Which of the crystals of two elements has the wanted bulk modulus?

We look for a crystal with a bulk modulus of 16.6 GPa, within 2.0 GPa. There are 11 crystals of two elements to choose from. Each candidate is calculated on its own, with r2SCAN+D3(BJ) in VASP. We already know the volume per atom of every candidate from earlier calculations:

| candidate | structure | volume per atom (Å³) |
|---|---|---|
| P2O3 | Fd-3m | 16.45 |
| SiS2 | Ibam | 24.16 |
| AuCl | P4_2/ncm | 24.45 |
| SnBr4 | P-43m | 36.44 |
| TlBi2 | P6/mmm | 31.42 |
| BiSb7 | R3m | 31.41 |
| HfS2 | CdI2 type | 22.18 |
| GaN | wurtzite | 11.34 |
| LiI | wurtzite | 31.98 |
| TaS2 | CdI2 type | 19.32 |
| CaH2 | fluorite | 12.99 |

Earlier results for crystals of two elements show a pattern. Those with a larger volume per atom mostly have a lower bulk modulus. This guides our choice. For BiSb7, the first candidate, the bulk modulus is 38.9 GPa. Too high. We move to a larger volume per atom and choose SnBr4, whose volume per atom is 36.44 Å³. The result is 6.0 GPa. A linear estimate from the last two results gives a volume per atom of about 34.82 Å³. Among the crystals left, LiI is nearest, at 31.98 Å³. It gives 17.3 GPa. This is the crystal we were looking for.